**Crystals that contain magnesium with a given shear modulus**

For 12 crystals that contain magnesium, the question is which one has a shear modulus of 21.0 GPa within 3.0 GPa. Runs use PBE with the unnamed code, one crystal at a time.

For each candidate, the formation energy is known from earlier calculations:

```
candidate	formation energy (eV/atom)
MgZnSe2 (P3m1)	-0.9668
Mg3ZnSn2O8 (R-3m)	-2.0161
MgIn2As2 (R-3m)	-0.2701
MgIn3 (I4/mmm)	-0.0415
MgZnSe2 (P4/mmm)	-0.8093
MgZnCd2S3O (Pm)	-0.9697
Mg2ZrSiO6 (R3)	-2.8350
MgZnSnO4 (Imma)	-1.8071
Mg2SnO4 (Pbam)	-2.2091
MgZnGe4O10 (Amm2)	-1.6636
MgZn2Si3N6 (P31m)	-0.5605
LaMgTl (P-62m)	-0.3786
```

Within crystals that contain magnesium, earlier data link a higher formation energy with a lower shear modulus in most cases. This guides the choice, and the rule is not applied beyond crystals that contain magnesium. A first calculation for MgZnSe2 (P4/mmm) yields 36.3 GPa. This is too high, so a crystal with a higher formation energy is next: LaMgTl, with −0.3786 eV/atom. It gives 30.6 GPa. The result exceeds the target. Next is MgIn3, whose formation energy is higher at −0.0415 eV/atom, and it gives 7.6 GPa. Drawing a straight line through the last two results gives a formation energy near −0.2379 eV/atom. MgIn2As2, with −0.2701 eV/atom, is the closest left and gives 23.4 GPa. The search stops here, since this crystal meets the target. Total: four runs.